Target: in-plane stress of NaCl (rock salt) equal to 0.77 GPa ± 0.09 GPa, varying the biaxial strain in the (001) plane. Method: SevenNet-0+D3(BJ), run in SevenNet 0.13.0. Only the settings -1.5, -0.75, +0.75 and +1.5 % can be computed.

A first calculation at +0.75 % returns 0.50 GPa.

The current result is too low, and more stretching needs more tensile stress. The search therefore moves to +1.5 %. Result: 0.95 GPa.

The search ends without a setting within the tolerance. The neighbouring settings +0.75 % and +1.5 % give results on either side of 0.77 GPa. The nearest result is that of +1.5 %, 0.95 GPa. A straight line between the two results gives the target at approximately +1.20 %.